The question is at which pressure the volume per atom of TaC (rock salt) reaches 10.851 Å³, within 0.020 Å³. Calculations with PET-OMAD-S in UPET answer it. Values can be obtained at 0, 2.5, 5, 7.5 and 10 GPa, but not in between.

At 0 GPa, the first run gives 10.941 Å³. So far the value is too high. It is known that pressure lowers the volume per atom. The search therefore moves to 2.5 GPa, which gives 10.854 Å³. This lies close enough to the target of 10.851 Å³. The search stops after two runs.